Target: an electron affinity of 4.221 eV for MgTe (rock salt), within 0.040 eV. I vary the thickness of a film with (110) faces and calculate with PBEsol, using VASP. Only 4.2, 8.4, 12.5 and 16.7 Å can be computed, so I stay with those.

I start at 16.7 Å. It gives 4.318 eV. Since the first run sat at an extreme setting and gave too high a value, only one direction is left to search. The next run used 8.4 Å. It gave 3.961 eV.

The results at 8.4 Å and 16.7 Å bracket the target. At 12.5 Å, between them, I get 4.214 eV. That meets the target of 4.221 eV, and I end the search.